We are looking for a crystal among 16 crystals of space group C2/m that contain tungsten whose formation energy is -0.080 eV/atom, to within 0.020 eV/atom. Each candidate is calculated with PBEsol in Quantum ESPRESSO 7.5, one after the other.

The table below lists the mean nearest-neighbour distance of each candidate, taken from earlier calculations.

```
candidate  mean nearest-neighbour distance (Å)
Ta6WB7                                   2.258
NbW6                                     2.720
W6Mo                                     2.725
ZrW5N6                                   2.084
TaW6                                     2.720
V2W3                                     2.603
W3Si4Ge2                                 2.601
Ti2NbW3C6                                2.151
Ta6WGe7                                  2.611
HfTa2CrW2                                2.698
Ta3W2C5                                  2.166
Hf3WO8                                   2.033
Nb2WMo2                                  2.719
FeNiW4B4                                 2.088
W5Mo2                                    2.722
WMo5N6                                   2.153
```

A useful guide comes from earlier results for crystals of space group C2/m that contain tungsten: where the mean nearest-neighbour distance is larger, the formation energy is mostly higher as well. We started with ZrW5N6, which gives -0.375 eV/atom. Too low. We therefore moved to a larger mean nearest-neighbour distance and took Ta3W2C5, with 2.166 Å. It yields -0.335 eV/atom. A straight line through the last two results puts the target at a mean nearest-neighbour distance of about 2.689 Å. Of the remaining candidates, HfTa2CrW2 (2.698 Å) comes nearest, and it gives 0.103 eV/atom. The target lies lower, so we went to a crystal with a smaller mean nearest-neighbour distance: Ta6WGe7, at 2.611 Å, which gives 0.003 eV/atom. Drawing a straight line through the last two results, we expect the target at a mean nearest-neighbour distance of roughly 2.539 Å. W3Si4Ge2, with 2.601 Å, is the nearest remaining candidate and gives -0.287 eV/atom. The target lies higher, so we went to a crystal with a larger mean nearest-neighbour distance: V2W3, at 2.603 Å, which gives -0.071 eV/atom. This is within the tolerance, so this crystal is the one sought.